Here 10 crystals of space group Imm2 are screened for an effective hole mass of 0.32 mₑ, within 0.08 mₑ. The effective hole mass of each candidate is computed separately with PBE in GPAW.

Earlier calculations give the band gap of every candidate. These values are collected in the table below.

```
candidate,band gap (eV)
TiSnPb2O6,2.45
NaLiC2,3.48
Si4GeSn,0.33
Al2GaSb3,0.71
Zn4CdTe4S,0.92
InBiTeS2,1.23
B3P2N,0.71
Mg2Zn2SiGeO8,2.27
MgZn2Te3,1.45
HfTi2GeO8,1.49
```

Within crystals of space group Imm2, earlier results show a trend. Those whose band gap is larger mostly have an effective hole mass that is larger. This trend guides which candidate is taken next.

The first candidate, NaLiC2, gives 2.03 mₑ. Since the result is too high, MgZn2Te3 is chosen next for its smaller band gap of 1.45 eV. It yields 0.25 mₑ. The target was 0.32 mₑ, and this result lies within the tolerance. This crystal is therefore the one that was sought.